The biaxial strain in the (10-10) plane at which the mean nearest-neighbour distance of WMoN2 (P-3m1) comes to 2.1643 Å, within 0.0010 Å, is sought. Calculations were performed with MACE-MPA-0 in MACE. No settings other than -1, 0, +1 and +2 % were considered in the calculations.

At 0 %, the first run yields 2.1747 Å. The next run used -1 %, which gave 2.1643 Å. This setting was chosen on the side indicated by physics, since stretching a crystal usually moves its atoms apart and the preceding value was too high. The target 2.1643 Å is thereby reached within the tolerance, and no further runs were made.